## BeSnAs2 (I-42d): adjusting thickness of a film with (110) faces to reach a chosen surface energy

Task for BeSnAs2 (I-42d): tune the thickness of a film with (110) faces until the surface energy hits 0.699 J/m², within 0.008 J/m². All runs use PBEsol in the unnamed plane-wave code. The setup allows runs at 4, 7.9, 11.9 and 15.8 Å and at no other settings.

We begin with 7.9 Å, which yields 0.839 J/m². The result lies above the target. To find out which way to go, we run at 11.9 Å and get 0.848 J/m².

The last step goes the wrong way. We switch to 4 Å, on the other side, and get 0.704 J/m². This meets the target of 0.699 J/m², so no further runs are needed.